Target: a minimum direct gap of 1.315 eV ± 0.006 eV for TiSi7C8 (P3m1). Runs with LDA in GPAW vary the biaxial strain in the (0001) plane until the target is met. Runs are possible only at -4.5, -3, -1.5 and 0 %.

We start at 0 % and get 1.438 eV. The first run uses the setting at one end of the range and gives a value that is too high. Only settings on one side remain, so −1.5 % comes next. It gives 1.386 eV. A linear estimate places the target at about −3.5 %. Since −3 % is the nearest available setting, the next run uses it and gives 1.344 eV. The last two runs, joined by a straight line, point to about −4.0 %. The next run, at −4.5 %, the nearest available setting, gives 1.311 eV. This meets the target of 1.315 eV within the tolerance, and the search stops.